At which biaxial strain in the (100) plane does SrCaTiSnO6 (I-4) have a volume per atom of 12.084 Å³, within 0.010 Å³? To find out, we run rigid-ion Morse calculations in LAMMPS at several settings. Calculations are available only at -1.5, -1, -0.5 and 0 %, so the answer has to be chosen from among these settings.

Starting at 0 %, the result is 12.310 Å³. We know that stretching a crystal usually gives it more volume. With the value so far too high, this tells us to continue with −1 %, and that run yields 12.157 Å³.

Drawing a straight line through the last two results, we expect the target near −1.48 %. We therefore run at −1.5 %, the closest available setting, and obtain 12.081 Å³. Since this lies within the tolerance of the target value, we stop here, having made three runs in total.